To find the pressure at which BiVO4 (I4_1/amd) has a lattice parameter a of 7.1917 Å (within 0.0100 Å), calculations were run with PET-OMAD-S using UPET. Within this data set, results can only be looked up at 0, 3, 6, 9 and 12 GPa.

The first setting tried is 0 GPa, and the result is 7.2993 Å. The current value is too high, and pressure usually shortens the lattice parameters. The search therefore moves to 6 GPa, which gives 7.1641 Å. The results at 0 GPa and 6 GPa enclose the target. The run at 3 GPa, between them, gives 7.2261 Å. No available setting gives a result close enough to 7.1917 Å. The target lies between the results of two neighbouring settings, 3 GPa and 6 GPa, and neither is within the tolerance. 6 GPa comes closest, with 7.1641 Å. On a straight line between the two results, the target falls at about 4.7 GPa.

For reference, every run mentioned so far is collected in the following table in the order it was carried out.

| pressure (GPa) | a (Å) |
|---|---|
| 0 | 7.2993 |
| 6 | 7.1641 |
| 3 | 7.2261 |